The target was a minimum direct gap of 4.07 eV, with a tolerance of 0.20 eV, and the candidates were 11 crystals of space group Pnma. Each run used PBE in VASP and covered a single candidate.

Each candidate's mean nearest-neighbour distance had been calculated earlier. The values were as follows.

```
candidate  mean nearest-neighbour distance (Å)
MgTiO3                                  1.9853
CuSbSe2                                 2.4777
SnS                                     2.6498
Li3AsO4                                 1.8132
YF3                                     2.2507
TlAgTe                                  3.0183
CuAgS                                   2.3300
CaH2                                    2.2924
SrSnS3                                  2.6674
LaSeBr                                  3.0454
MgSiO3                                  1.8523
```

The choice was guided by earlier results for crystals of space group Pnma: among them, a larger mean nearest-neighbour distance mostly came with a smaller minimum direct gap.

The search started with SrSnS3. Its minimum direct gap was 0.83 eV. The last value fell short of the target, so MgTiO3, with its smaller mean nearest-neighbour distance of 1.9853 Å, was calculated next, giving 2.41 eV. The value lay below the target, so the search moved to a smaller mean nearest-neighbour distance. For Li3AsO4, with 1.8132 Å, the calculation gave 4.16 eV. The result was within the tolerance of the target, which identified this crystal as the one sought.